The pressure at which the band gap of NaCoO2 (R-3m) equals 0.968 eV, to within 0.010 eV, is found by calculations in GPAW with revPBE. The calculations are restricted to the settings 0, 5, 10, 15 and 20 GPa.

The search begins at 20 GPa, where the value is 1.102 eV.

The first run lies at a limit of the range, and its result is too high. Only one direction is left. The run at 15 GPa gives 1.060 eV.

Fitting a straight line to the last two runs gives roughly 4.0 GPa. The closest setting is 5 GPa, where the value is 0.963 eV.

The tolerance is met, so no further run is needed.